# Finding the biaxial strain in the (0001) plane that gives Ir (hcp) a prescribed density

The question to be answered is at which biaxial strain in the (0001) plane the density of Ir (hcp) reaches 22.84 g/cm³, within 0.05 g/cm³. It is answered by calculations with PBEsol in VASP 6.6.1. Only a limited set of settings is available for the calculations, namely -2, -1, 0, +1 and +2 %.

A starting value of 22.56 g/cm³ is obtained at 0 %. The next setting is fixed by the observation that stretching a crystal usually lowers its density. As the present value is too low, the run is made at -1 %. It gives 22.83 g/cm³. The target of 22.84 g/cm³ is thus met at -1 %, where 22.83 g/cm³ is obtained. In all, two runs were needed.